### Tuning SiO2 (P6_222) to a set volume per atom through the biaxial strain in the (0001) plane

This entry searches for the biaxial strain in the (0001) plane at which SiO2 (P6_222) has a volume per atom of 13.622 Å³, within 0.020 Å³. All runs use PBE+D3(BJ) in CP2K 2026.2. Runs are available only at -3, -2, -1 and 0 %.

The search starts at -2 %. The result is 13.511 Å³. Current value: too low. It is known that stretching a crystal usually gives it more volume. That points to 0 %, which gives 13.749 Å³. The last two runs, joined by a straight line, point to about -1.1 %. The closest available setting is -1 %, which gives 13.633 Å³. That is close enough to 13.622 Å³. Search done after three runs.

Each run from the text above is listed here in the order it was done.

```
strain (%)  volume per atom (Å³)
-2                        13.511
0                         13.749
-1                        13.633
```